We want the pressure at which ZnSiN2 (P-6m2) has a volume per atom of 11.278 Å³, within 0.040 Å³. The calculations for this are done with r2SCAN+rVV10 in VASP. Only the settings 0, 1.5, 3 and 6 GPa can be used for the runs, so we have to pick from this list.

The calculation at 6 GPa comes first and gives 10.956 Å³.

The current result is too low. We can use what we know, namely that pressure lowers the volume per atom, to pick 1.5 GPa as the next setting. It gives 11.494 Å³.

If we draw a straight line through the last two results, it hits the target at about 3.3 GPa. We run the nearest available setting, 3 GPa, and get 11.287 Å³.

This result is within the tolerance, and we are done after three runs.

The runs described so far are gathered in the table below, from first to last.

| pressure (GPa) | volume per atom (Å³) |
|---|---|
| 6 | 10.956 |
| 1.5 | 11.494 |
| 3 | 11.287 |